The aim here is to find the share of Pd replaced by Pt at which CoPdO2 (R-3m) has a density of 11.285 g/cm³, to within 0.200 g/cm³. The runs were done with LDA in VASP. Bear in mind that we can only look at 0, 33.3, 66.7 and 100 %, since those are the settings for which runs can be done here.

Starting from 0 %, the first result is 8.361 g/cm³. The first run sat at one end of the available settings and its value came out too low. That leaves only the settings on one side, so the next run uses 33.3 %, which gives 9.591 g/cm³. A straight-line estimate through the last two runs lands at about 79 %. Since 66.7 % is the nearest available setting, that was run next, giving 10.816 g/cm³. The change went the right way but too little. Pushing on to 100 % gives 12.034 g/cm³. The search ends without a match. Settings 66.7 % and 100 % sit next to each other and bracket the target of 11.285 g/cm³, yet both miss it by more than the tolerance. Of the two, 66.7 % comes closest at 10.816 g/cm³, and linear interpolation puts the target at roughly 80 %.

The table below lists every run described above, in the order in which they were made.

| share replaced (%) | density (g/cm³) |
|---|---|
| 0 | 8.361 |
| 33.3 | 9.591 |
| 66.7 | 10.816 |
| 100 | 12.034 |